### Which biaxial strain in the (010) plane gives HfTiV2O8 (Cm) the volume per atom we want

This search looks for the biaxial strain in the (010) plane that gives HfTiV2O8 (Cm) a volume per atom of 11.572 Å³, within 0.030 Å³. All runs use PBEsol in the unnamed code. Only a fixed set of settings is available for runs, namely -1.2, 0, +1.2 and +2.4 %.

At 0 %, the first calculation gives 11.780 Å³.

So far the result is too high. The physics helps here: stretching a crystal usually gives it more volume. Following that, we go to −1.2 %, which gives 11.591 Å³. That lands within the tolerance, so we are done after two runs.